Candidates from 13 crystals that contain potassium are calculated one by one with r2SCAN in the unnamed code until one has a formation energy of −1.947 eV/atom within 0.100 eV/atom. The volume per atom of each candidate, known from earlier calculations, is listed below.

| candidate | volume per atom (Å³) |
|---|---|
| K2Na3Cl5 (I4/mmm) | 26.091 |
| K4NbSbO6 (P3) | 17.310 |
| KSc2TaO6 (P4mm) | 12.780 |
| KCaLuH6 (P-6m2) | 11.878 |
| KTe2Se6 (R-3m) | 34.792 |
| KTi2PC (P4mm) | 22.056 |
| RbKBa5Sr (Amm2) | 69.234 |
| K4PdPt (R-3m) | 37.183 |
| K2AlInTe4 (I-42m) | 34.044 |
| RbKBaSr5 (Amm2) | 63.374 |
| K3MoF6 (Fm-3m) | 18.221 |
| K3In3Bi2 (P-6m2) | 37.952 |
| K3NaS2O8 (P-3m1) | 14.452 |

Previous results for crystals that contain potassium link a larger volume per atom mostly to a higher formation energy, and the choice is based on this.

The search begins with K2AlInTe4, with a formation energy of −0.925 eV/atom. Since the result is too high, we turn to a smaller volume per atom and take K4NbSbO6 (17.310 Å³). It gives −1.996 eV/atom. This is the crystal sought, and the search ends.